The target is a formation energy of -0.9348 eV/atom, within 0.1000 eV/atom, among 13 crystals that contain tantalum. Each candidate's formation energy is calculated in turn with PBE in CP2K 2026.2.

Below is the volume per atom of each candidate, taken from earlier calculations.

| candidate | structure | volume per atom (Å³) |
|---|---|---|
| TiTaMo | Imma | 17.03 |
| Ta3WC4 | Pm-3m | 10.90 |
| LaYTa2O8 | C2 | 13.25 |
| TiTaV2Si8 | C222 | 13.62 |
| Li2TaVN4 | C2/m | 9.76 |
| LuScTa2O8 | Cm | 14.39 |
| Ta5VC6 | Pmmm | 10.81 |
| Ta4WMoC6 | P3m1 | 10.82 |
| TaNbSi | P3m1 | 17.74 |
| Ta3VC4 | C2/m | 10.62 |
| ZrTaC2 | R3m | 15.11 |
| TaC | P6_3mc | 13.95 |
| SrCaTa2O6 | Amm2 | 12.49 |

For crystals that contain tantalum, earlier results show a higher formation energy mostly in those with a larger volume per atom. The search follows this.

The first candidate is Ta5VC6, with a formation energy of -0.6859 eV/atom.

That is too high, so the next candidate has a smaller volume per atom: Ta3VC4, at 10.62 Å³. It gives -0.6409 eV/atom.

Against the rule of thumb, Ta3VC4 moved the value away from the target. The volume per atom evidently does not decide alone. I continued from there. Since the value is too high, the next choice is Li2TaVN4, whose volume per atom is smaller at 9.76 Å³. The result is -0.9695 eV/atom.

That meets the target of -0.9348 eV/atom, and the search stops after three runs.